The question here is which of 11 crystals that contain mercury has a density of 5.0 g/cm³, within 0.2 g/cm³. We calculate the density for one candidate at a time, using CHGNet 0.3.0 in the chgnet package. Below are the candidates together with their known mean atomic mass.

```
candidate     structure  mean atomic mass (u)
Cd5HgTe3Se3          Cm                 115.2
ZnHgSeS             R3m                  94.3
InHgPt             P3m1                 170.2
Zn3HgS4           P-4m2                  65.6
PrHg2            P6/mmm                 180.7
ZnHg2Te3           Imm2                 141.6
Cu2HgSnS4           I-4                  71.8
Cd2HgSeS2          P3m1                  94.8
CaHg          CsCl type                 120.3
Zn2Hg2Te2SeS       P3m1                 112.3
Mg2CdHg3O6           R3                  71.6
```

To choose among the candidates, we relied on a trend seen in earlier results for crystals that contain mercury: a higher mean atomic mass mostly comes with a higher density. For Mg2CdHg3O6, the first candidate, the calculated density is 7.4 g/cm³. To bring the value down, we take Zn3HgS4, which has a lower mean atomic mass (65.6 u). This gives 5.0 g/cm³. This crystal therefore meets the requirement, which completes the search after two runs.